### Finding the pressure at which TiNbCl6 (Fm-3m) reaches a set lattice parameter a

For TiNbCl6 (Fm-3m), find the pressure at which the lattice parameter a comes to 9.62 Å within 0.01 Å. Each run is a calculation with PBE in CP2K. Only the following settings are available: 0, 1, 2 and 4 GPa.

The first run, at 0 GPa, gives 9.68 Å. Here the value is too high. It is known that pressure usually shortens the lattice parameters, so 2 GPa is chosen next. The run gives 9.56 Å. The straight line through the last two points meets the target near 1.0 GPa. Next, then, is 1 GPa, with 9.62 Å. The search therefore ends here, after three runs, with a result close enough to 9.62 Å.